## Searching among crystals with the rutile structure for a chosen density

This search runs through 9 crystals with the rutile structure, one calculation at a time, until one has a density of 9.416 g/cm³, within 0.300 g/cm³. All calculations use PBEsol in the unnamed code. We already know the mean atomic mass of all candidates. The table lists it.

```
candidate  mean atomic mass (u)
SiO2                      20.03
Mo2N                      68.64
IrO2                      74.74
W2N                      127.23
GeS2                      45.58
IrS2                      85.45
MnO2                      28.98
IrSe2                    116.72
CeO2                      57.37
```

For crystals with the rutile structure, earlier results suggest a useful rule: where the mean atomic mass is higher, the density is mostly higher too. This helps decide which candidate to try. Starting with GeS2, we find a density of 3.884 g/cm³. Since the value falls short, the search moves to IrS2, whose mean atomic mass of 85.45 u is higher. It gives 8.233 g/cm³. The result is below the target. Turning to a crystal with a higher mean atomic mass, we pick IrSe2 (116.72 u) and get 9.510 g/cm³. That result lies within the tolerance, which makes this crystal the one being sought. The search ends after three runs.